At which biaxial strain in the (0001) plane does the mean nearest-neighbour distance of Nb5N6 (P6_3/mcm) reach 2.1614 Å, within 0.0020 Å? We answer this with r2SCAN calculations in VASP. Runs are only possible at the settings -3, -1.5, 0, +1.5 and +3 %.

At 0 %, the calculation gives 2.1493 Å.

So far the result is too low. It is known that stretching a crystal usually moves its atoms apart, so +3 % is the next setting to try. It gives 2.1695 Å.

A straight line through the two latest runs hits the target near +1.8 %, so the next run is at +1.5 %. It gives 2.1603 Å.

With this result inside the tolerance, the search is complete.